To answer at which pressure the band gap of Y2TaN3O (Immm) reaches 1.343 eV within 0.008 eV, runs with N12-SX in VASP are carried out. Structural relaxation had already been done with HSE06, and the calculations use those structures. Within this work, runs are possible at 0, 5, 10 and 15 GPa and at no other settings.

A first run is made at 15 GPa and gives 1.183 eV.
Because the opening run already used the outermost setting and came out too low, the search could move in one direction only. The next run used 10 GPa, with the result 1.237 eV.
Drawing a straight line through the last two results puts the target at about 0.2 GPa, so the next run is at 0 GPa, the nearest setting available. It gives 1.342 eV.
The run at 0 GPa, with 1.342 eV, meets the target of 1.343 eV. In all, three runs were needed.